The aim of this series is to determine at which pressure the density of TiAl (P4/mmm) reaches 3.917 g/cm³, within 0.008 g/cm³. Calculations with MEAM in LAMMPS 22 Jul 2025 are used to answer this. Only the settings 0, 1.5, 3 and 6 GPa are open to calculation in the present work.

The initial run was made at 0 GPa and produced 3.756 g/cm³.

The value obtained so far is too low. Since pressure raises the density, the next run was made at 1.5 GPa, which gives 3.799 g/cm³.

A linear estimate from the last two results places the target at about 5.6 GPa. The run was made at 6 GPa, the closest setting available, and yielded 3.917 g/cm³.

The search is therefore complete, having required three runs in total.